Which of the crystals of three elements has the wanted bulk modulus

Which of 13 crystals of three elements has a bulk modulus of 51 GPa, within 8 GPa? To find out, I calculated the bulk modulus for one candidate at a time. I used PET-OMat-S in UPET. For each candidate, the volume per atom is already known from earlier work. The table shows these values.

```
candidate,structure,volume per atom (Å³)
ZrTi2N3,C2/c,10.538
TaNb5C5,Cm,12.381
MoSn3O8,Immm,12.438
LaPd2Ge3,P6/mmm,19.368
Zr2Si3Sb,C2/m,18.552
Ga7As3P4,R3m,22.084
Mg2CrB6,P6/mmm,8.949
ZnSbS,Pnma,26.195
In2GeTe,I-42d,34.193
CdCu2O3,I-4m2,12.677
FeCo8Ni,P3m1,10.786
TiTaCo2,P4/mmm,13.541
MnHgTe2,R3m,34.198
```

We use a trend to guide the search. For crystals of three elements, earlier results link a larger volume per atom to a lower bulk modulus in most cases.

First, TiTaCo2 is calculated. The result is 190 GPa. The value lies above the target. A crystal with a larger volume per atom is therefore next. This is ZnSbS, at 26.195 Å³. The result is 31 GPa. A linear estimate from the last two results gives a volume per atom of about 24.603 Å³. The closest remaining candidate is Ga7As3P4, at 22.084 Å³. Its result is 67 GPa. After three runs, no matching crystal was found. The search rule and the earlier results set the expected volume per atom between 22.084 Å³ and 26.195 Å³. However, no untried candidate has a volume per atom in this interval. The nearest result belongs to Ga7As3P4, with a value of 67 GPa.